We looked for a minimum direct gap of 1.2 eV, within 0.1 eV, among 10 films with (010) faces. One candidate at a time was calculated with r2SCAN in VASP 6.6.1. The table below lists the mean nearest-neighbour distance of each candidate, taken from earlier calculations.

```
candidate        crystal structure    film  mean nearest-neighbour distance (Å)
CsGeBr2Cl(010)                  Cm  12.0 Å                                2.688
LaCO(010)                     C2/m   5.9 Å                                1.947
SnSiO4(010)               P2_12_12   4.9 Å                                1.721
SnPb4S5(010)                  Immm   5.8 Å                                2.635
AlIn2SbAs2(010)               Imm2   4.3 Å                                2.556
PbTe(010)                NiAs type  11.6 Å                                3.175
OsP2(010)                     Pnnm  11.8 Å                                2.251
ScOF(010)                   P2_1/c   5.1 Å                                1.961
HfSiO4(010)                   Cmmm  16.4 Å                                1.842
CdSb(010)                     Pbca   8.3 Å                                2.800
```

For films with (010) faces, earlier results indicate that the minimum direct gap is mostly smaller where the mean nearest-neighbour distance is larger. The choice of candidates follows this trend.

The first calculation, for PbTe(010), gave 0.7 eV. With the result below the target, we turned to CsGeBr2Cl(010), whose mean nearest-neighbour distance of 2.688 Å is smaller. It yielded 3.0 eV. The last result exceeded the target. We therefore moved to a larger mean nearest-neighbour distance and calculated CdSb(010) (2.800 Å), obtaining 1.2 eV. It is therefore the crystal that was looked for. The search required three runs.